Matching a prescribed minimum direct gap within a set of crystals of space group R-3

Which of 8 crystals of space group R-3 has a minimum direct gap of 2.40 eV, within 0.20 eV, is settled here by calculating the candidates one after another with HISS in the unnamed plane-wave code. Structural relaxation had already been done with HSE06, and the calculations use those structures.

Listed below is the mean atomic mass of each candidate, which is already known.

<table>
<tr><th>candidate</th><th>mean atomic mass (u)</th></tr>
<tr><td>MgGeO3</td><td>29</td></tr>
<tr><td>TiZnO3</td><td>32</td></tr>
<tr><td>La2MgHfO6</td><td>58</td></tr>
<tr><td>ZnSiO3</td><td>28</td></tr>
<tr><td>MgGeSe3</td><td>67</td></tr>
<tr><td>MgGeS3</td><td>39</td></tr>
<tr><td>MgNiO3</td><td>26</td></tr>
<tr><td>Y2ZnNiO6</td><td>40</td></tr>
</table>

Among crystals of space group R-3, a higher mean atomic mass has mostly gone with a smaller minimum direct gap in earlier results, and the choice of candidates follows this.

Starting with MgNiO3, the calculation gives 3.95 eV. To bring the value down, the next candidate is MgGeS3, whose mean atomic mass is higher at 39 u. The result is 2.42 eV. This crystal is therefore the one that was sought.